## Searching films that contain indium for a chosen surface energy

To find which of 11 films that contain indium reached a surface energy of 0.882 J/m², within 0.030 J/m², candidates were calculated singly with PBEsol in VASP 6.6.1. Earlier calculations had already given the mean nearest-neighbour distance of each candidate, as listed below.

| candidate | crystal structure | film | mean nearest-neighbour distance (Å) |
|---|---|---|---|
| GaIn4Sb5(100) | Imm2 | 9.1 Å | 2.75 |
| Ga3In2As3P2(010) | Imm2 | 8.1 Å | 2.44 |
| InAs(10-10) | wurtzite | 3.7 Å | 2.60 |
| In3SbAs2(11-20) | P3m1 | 6.6 Å | 2.67 |
| Ga3In2As5(010) | Cm | 4.1 Å | 2.44 |
| MgGaInO4(11-20) | R3m | 6.7 Å | 1.95 |
| In2BiSb(010) | P2_1/m | 7.2 Å | 3.11 |
| YSc2InN4(100) | I-4m2 | 9.3 Å | 2.21 |
| Ga2InSb3(100) | I-4m2 | 6.6 Å | 2.69 |
| Al2GaInN4(010) | Cm | 4.8 Å | 1.88 |
| In2O3(001) | C2/c | 7.9 Å | 2.03 |

Earlier results for films that contain indium showed that those with a larger mean nearest-neighbour distance mostly had a lower surface energy, and this guided the choice.

The search began with Ga3In2As3P2(010), which gave 0.674 J/m². The value was too low, pointing to a smaller mean nearest-neighbour distance. The next candidate, In2O3(001) with 2.03 Å, gave 0.880 J/m². That was close enough to 0.882 J/m², so this crystal was the one the search had been looking for. It took two runs.